At which biaxial strain in the (0001) plane does the strain normal to the plane of MoS2 (R3m) reach -0.5 %, within 0.1 %? Calculations with LDA in SIESTA answer this. Runs can only be done at -1.5, -0.75, +0.75 and +1.5 %.

The first run, at -0.75 %, gives 0.5 %. So far the result is too high. It is known that a crystal that is stretched in a plane usually gets thinner across it. This points to +0.75 % as the next setting, which gives -0.5 %. This is within the tolerance, and the search ends after two runs.